The question here is which strain along [100] under uniaxial stress brings the uniaxial stress of Y3Sc2InN6 (P2/m) to -4.18 GPa within 0.40 GPa, and we address it with PBEsol in VASP. Runs were possible at -1.5, -0.75, +0.75 and +1.5 % and at no other settings, which limits the question to these points.

The first run, at +1.5 %, gives 4.21 GPa. The value so far was too high. Because more stretching needs more tensile stress, the next run used -0.75 %, which gave -2.20 GPa. The straight line through the two latest points crosses the target at about -1.45 %, and the nearest available setting, -1.5 %, yields -4.45 GPa. The result falls within the tolerance, which ends the search after three runs.

For reference, the runs discussed so far are gathered below in the sequence in which they were performed.

```
strain (%)  uniaxial stress (GPa)
1.5                          4.21
-0.75                       -2.20
-1.5                        -4.45
```